### Which of the crystals that contain gallium reaches the wanted volume per atom

Calculations with PBEsol+D3 in SIESTA 5.4.2 are used to find which of 16 crystals that contain gallium has a volume per atom of 20.9 Å³. Candidates are taken one by one, and a deviation of up to 0.9 Å³ is accepted.

The mean atomic mass of every candidate is known beforehand:

| candidate | mean atomic mass (u) |
|---|---|
| SrGaSiH (P3m1) | 46.61 |
| GaAgTeSe (I2_12_12_1) | 96.04 |
| Ga6SbAs3N2 (P3m1) | 66.07 |
| Ga4SbAs4P (Cm) | 73.13 |
| Ga2PN (Cm) | 46.11 |
| CaGaSiH (P3m1) | 34.72 |
| GaInSb2 (P-4m2) | 107.02 |
| GaInSb2 (R3m) | 107.02 |
| Ga6PN5 (Cm) | 43.28 |
| GaAlN2 (P4/mmm) | 31.18 |
| GaB3N4 (P-43m) | 19.77 |
| Ga3AlAs4 (P-43m) | 66.98 |
| Ga3P2N (I-4m2) | 47.52 |
| GaInSb2 (Ima2) | 107.02 |
| Ga3AsP2 (Cc) | 57.67 |
| GaAlAs2 (P3m1) | 61.64 |

For crystals that contain gallium, earlier results show that the volume per atom is mostly larger where the mean atomic mass is higher. This helps in choosing which candidate to try. First comes CaGaSiH, with a volume per atom of 16.3 Å³. Since the value is too low, Ga3P2N is chosen next for its higher mean atomic mass, 47.52 u. It gives 16.9 Å³. The value lies below the target, so the next candidate needs a higher mean atomic mass. GaAlAs2, with 61.64 u, gives 22.8 Å³. By a linear estimate from the last two results, the target lies near a mean atomic mass of 57.09 u. The closest candidate left is Ga3AsP2 (57.67 u). It gives 21.0 Å³. This crystal is the one that was looked for, and the search ends after four runs.